Among 9 crystals of two elements, the aim was to find one with a density of 3.2 g/cm³ within 0.3 g/cm³. The density was calculated for one candidate at a time with MACE-MPA-0 in MACE 0.3.16.

The search was guided by the known mean atomic mass of each candidate, given in the table below.

| candidate | mean atomic mass (u) |
|---|---|
| In5Sn (R32) | 115.47 |
| NiMo (P4/mmm) | 77.32 |
| Ni2Si (Pnma) | 48.49 |
| TaV2 (cubic Laves) | 94.28 |
| IrMo2 (fluorite) | 128.04 |
| SrO2 (I4_1/amd) | 39.87 |
| CoSi (P6/mmm) | 43.51 |
| BiSe (rock salt) | 143.98 |
| SiC (Cm) | 20.05 |

For crystals of two elements, previous results indicated that a higher mean atomic mass was mostly accompanied by a higher density. This trend was used to choose the next candidate. A first calculation for IrMo2 yielded a density of 11.9 g/cm³. The next candidate, SiC, was chosen for its lower mean atomic mass of 20.05 u, because the previous value was too high. It gave 3.1 g/cm³. This crystal was therefore the one sought, and the search ended.